**Effect of strain along [001] under uniaxial stress on the volume per atom of Sb4Te5Se (C2/m), with a target value in view**

Question: what strain along [001] under uniaxial stress gives Sb4Te5Se (C2/m) a volume per atom of 31.08 Å³, within 0.02 Å³? The runs below use PBE+D3(BJ) as implemented in VASP. Runs are available at 0, +1, +2 and +3 % and at no other settings.

Starting at 0 %, I get 30.60 Å³. Result so far: too low. It is known that stretching a crystal usually gives it more volume, which points to +2 %. That run gives 30.92 Å³. Fitting a straight line to the last two runs, I expect the target near +3.0 %. The run at +3 %, the nearest option, gives 31.09 Å³. It matches the target of 31.08 Å³ within the tolerance. Search complete.